### Screening of crystals that contain tin for a given band gap

This search aims to identify, among 10 crystals that contain tin, one whose band gap equals 5.9 eV within 0.2 eV. The band gap of each candidate is computed individually with G0W0@r2SCAN in VASP. All calculations used structures that had previously been relaxed with r2SCAN.

The table below gives the known mean atomic mass of every candidate.

<table>
<tr><th>candidate</th><th>structure</th><th>mean atomic mass (u)</th></tr>
<tr><td>Li2SnF6</td><td>P321</td><td>27</td></tr>
<tr><td>ZnSnO3</td><td>R-3</td><td>46</td></tr>
<tr><td>Si4SnC5</td><td>P3m1</td><td>29</td></tr>
<tr><td>BeSnSb2</td><td>I-42d</td><td>93</td></tr>
<tr><td>Cu2ZnSnS4</td><td>I-4</td><td>55</td></tr>
<tr><td>Sr3HfSnO7</td><td>I4mm</td><td>56</td></tr>
<tr><td>Li8GeSnO8</td><td>Amm2</td><td>21</td></tr>
<tr><td>HfSnPb2O6</td><td>P4/mmm</td><td>81</td></tr>
<tr><td>Hf3SnO8</td><td>Cmmm</td><td>65</td></tr>
<tr><td>HfSnO4</td><td>I4_1/a</td><td>60</td></tr>
</table>

Among crystals that contain tin, earlier results indicate that a higher mean atomic mass mostly goes with a smaller band gap. The search uses this as a guide. The first crystal taken up is Sr3HfSnO7, and its band gap is found to be 5.0 eV. Since the value falls short of the target, the next candidate should have a lower mean atomic mass. The calculation for Cu2ZnSnS4, whose mean atomic mass is 55 u, gives 0.7 eV. With Cu2ZnSnS4, the search moved away from the target rather than toward it, in contradiction to the rule of thumb. Evidently more than the mean atomic mass is involved. The search is carried on from here. Because the result lies below the target, the choice falls on a crystal with a lower mean atomic mass, namely Li8GeSnO8 (21 u). The calculated value is 6.0 eV. This satisfies the tolerance, so the crystal is the one sought. The search required three runs in total.